This entry records a search for the pressure at which HfSnSe4 (P4/mmm) has a volume per atom of 24.08 Å³, to within 0.10 Å³. All runs use PBE in GPAW. The accessible settings are limited to 0, 1, 2 and 4 GPa, and the answer is therefore confined to these values.

The initial run at 1 GPa returned 24.79 Å³. Given that pressure lowers the volume per atom, a value that is too high indicates on which side the next setting should lie. Accordingly, 4 GPa was chosen and gave 23.78 Å³. With the target between the values at 1 GPa and 4 GPa, the intermediate setting 2 GPa was tried. It gave 24.42 Å³. No available setting gives a result within the tolerance. The two settings on either side of the target of 24.08 Å³ are 2 GPa and 4 GPa, and the closer of them is 4 GPa, which gave 23.78 Å³. Linear interpolation between their results indicates a setting of about 3.1 GPa.